To find the share of Sc replaced by Ti that brings the mean nearest-neighbour distance of ScRu (CsCl type) to 2.715 Å, within a tolerance of 0.005 Å, a sequence of PBEsol calculations was run with VASP. It should be kept in mind that the available settings are limited to 0, 25, 50, 75 and 100 %.

A calculation at 50 % provides the starting value of 2.686 Å. The first value undershoots, and to learn which way to proceed a run at 100 % is added, which gives 2.636 Å. A linear estimate based on the two latest runs gives roughly 21 %, and the calculation at the closest available setting, 25 %, returns 2.714 Å. The result is therefore close enough to the target, and the search concluded after three runs.